How the strain normal to the plane of Zn2SeS (Cm) depends on biaxial strain in the (100) plane: status of the search

The question for Zn2SeS (Cm) is at which biaxial strain in the (100) plane its strain normal to the plane reaches 0.7 %, within 0.1 %. I am answering it with PBEsol calculations in the unnamed plane-wave code. For this question I am limited to the settings -1, -0.5, +0.5 and +1 %, and I cannot place runs between them.

At −0.5 % I get 0.3 %. The value so far was too low. Since a crystal that is stretched in a plane usually gets thinner across it, I moved to −1 %, on the side this points to, and obtained 0.7 %. This is within the tolerance, so I stopped the search after two runs.